## Which of the crystals that contain cadmium has the target effective electron mass?

We look for a crystal with an effective electron mass of 0.208 mₑ, give or take 0.010 mₑ, among 12 crystals that contain cadmium. The effective electron mass is computed for one candidate after another, with mBJ in VASP 6.6.1. The geometries come from an earlier relaxation with PBE. From earlier calculations, the band gap is already known for every candidate:

```
candidate           band gap (eV)
Be4CdSe5 (I-4m2)             3.22
BeCd2SeS2 (P3m1)             2.10
Cd4TeSeS2 (Pm)               1.44
Zn6CdO7 (Imm2)               2.15
Zn2Cd5HgSe8 (P3m1)           1.28
Cd2SO4 (P2/c)                2.85
CaZnCd2O4 (Cm)               2.45
Mg2Cd3Te4Se (R3m)            1.61
ZnCdTe2 (P3m1)               1.81
Cd5HgTe3S3 (Pm)              1.13
CdTiO3 (R-3)                 4.17
ZnCd2Te3 (Cm)                1.72
```

Among crystals that contain cadmium, a larger band gap has mostly gone with a larger effective electron mass in earlier results. We use that to guide the choice. The first candidate is CdTiO3, and its effective electron mass comes out as 2.815 mₑ. The value lies above the target, and Cd5HgTe3S3, whose band gap of 1.13 eV is smaller, is tried next. The result is 0.168 mₑ. From a straight line through the last two results, the target lies at a band gap of about 1.18 eV. The best match left is Zn2Cd5HgSe8, with 1.28 eV, and it gives 0.174 mₑ. That is too low, so a crystal with a larger band gap is next: Cd4TeSeS2, whose band gap is 1.44 eV. It gives 0.202 mₑ. That matches the target of 0.208 mₑ, and the search ends after four runs.